Finding the pressure that gives Al2Au (antifluorite) the electron mean free path at 300 K we want

For Al2Au (antifluorite), we look for the pressure that brings the electron mean free path at 300 K to 19.2 nm, within 0.1 nm. Each run uses PBEsol in the unnamed code. The runs are limited to 0, 2.5, 5, 7.5 and 10 GPa, and nothing in between.

We start at 10 GPa and get 20.3 nm. Starting at an end of the range, we get a value that is too high. That leaves one direction to search in. 5 GPa comes next and gives 19.6 nm. A straight line through our last two results says about 2.1 GPa. We pick 2.5 GPa, the setting nearest to it, and get 19.2 nm. That falls inside the tolerance around the target, and we are done after three runs.